### Selecting among crystals that contain tungsten by formation energy

Which of 12 crystals that contain tungsten has a formation energy of −2.13 eV/atom, within 0.08 eV/atom? The formation energy is calculated with vdW-DF-cx in SIESTA, one candidate at a time.

The mean nearest-neighbour distance of every candidate is already known from earlier calculations. The table lists these values.

```
candidate,mean nearest-neighbour distance (Å)
PdWSe4 (P2/m),2.54
WO2 (rutile),1.97
PtW3S8 (P-6m2),2.43
TaNbW2 (Pmmm),2.78
Hf3Al2W3C4 (P3m1),2.28
Nb2W2TeSeS6 (Pm),2.47
W3SnSe4S4 (Pmm2),2.49
TaNbW2 (P4/mmm),2.78
WS2 (Pa-3),2.42
HfWO5 (I4mm),1.87
WMoN2Cl2 (P-6m2),2.29
WMo2Te4Se2 (P3m1),2.68
```

For crystals that contain tungsten, earlier results link mean nearest-neighbour distance and formation energy: where the mean nearest-neighbour distance is larger, the formation energy is mostly higher. This trend guides the choice. Starting with WMoN2Cl2, the formation energy comes out as −0.28 eV/atom. Above the target: the next choice is HfWO5, with a smaller mean nearest-neighbour distance of 1.87 Å, giving −2.70 eV/atom. A straight line through the last two points reaches the target at a mean nearest-neighbour distance near 1.97 Å. Closest among the rest is WO2, with 1.97 Å, giving −2.07 eV/atom. This crystal is the one sought, and the search ends.